At which biaxial strain in the (001) plane does the mean nearest-neighbour distance of ZrHfO4 (P-4m2) equal 2.0542 Å, within 0.0020 Å? Calculations with PBEsol in VASP settle it. Settings are fixed in advance. They are -1.2, 0, +1.2 and +2.4 %, and runs are possible at these only.

The opening run uses 0 %. It yields 2.0671 Å.

So far the result is too high. Since stretching a crystal usually moves its atoms apart, the search moves to -1.2 %. That run gives 2.0554 Å. With 2.0554 Å at -1.2 %, the target of 2.0542 Å is reached. That took two runs.